Picking out one of the crystals of four elements by its formation energy

Which of these 8 crystals of four elements has a formation energy of -1.51 eV/atom, within 0.07 eV/atom? I calculated the formation energy one candidate at a time with PBEsol in VASP. We already have the mean nearest-neighbour distance for all candidates from earlier calculations:

```
candidate	structure	mean nearest-neighbour distance (Å)
Al3Ga3PN5	P1	1.9422
BaFeTeS	Pmm2	2.6296
Al2Ga6SbAs7	P3m1	2.4681
Y2Sc2GaN5	C2/m	2.1847
ZrHfSO	P-6m2	2.4156
CrInFeCu	P4mm	2.5582
HfW2GeO10	Pmm2	1.8495
Al4AsP2N	R3m	2.2063
```

Past results on crystals of four elements point one way. A larger mean nearest-neighbour distance usually comes with a higher formation energy, and that helps decide what to try.

1. First candidate: HfW2GeO10. Its formation energy comes out at -2.24 eV/atom.
2. The result is below the target, so the next candidate should have a larger mean nearest-neighbour distance. Y2Sc2GaN5 has 2.1847 Å and comes out at -1.52 eV/atom.

That matches the target of -1.51 eV/atom, and the search is done after two runs.